Using the unnamed code with PBE+D3(BJ), I looked for the biaxial strain in the (0001) plane at which the volume per atom of NbWO4 (P-6m2) came to 11.32 Å³, allowing a deviation of 0.03 Å³. The calculations could only be run at -3, -2, -1 and 0 %.

The starting point was -1 %, and the run there gave 11.71 Å³. With the result too high, I used the fact that stretching a crystal usually gives it more volume to pick the side of the next step. -2 % gave 11.53 Å³.

A linear estimate from the previous two points gave about -3.2 %. I ran the nearest available setting, -3 %, which gave 11.34 Å³. Since that was close enough to 11.32 Å³, no further runs were needed.

Here are all the runs described above, in the order I ran them:

\begin{tabular}{lr}
\hline
strain (\%) & volume per atom (Å³) \\
\hline
-1 & 11.71 \\
-2 & 11.53 \\
-3 & 11.34 \\
\hline
\end{tabular}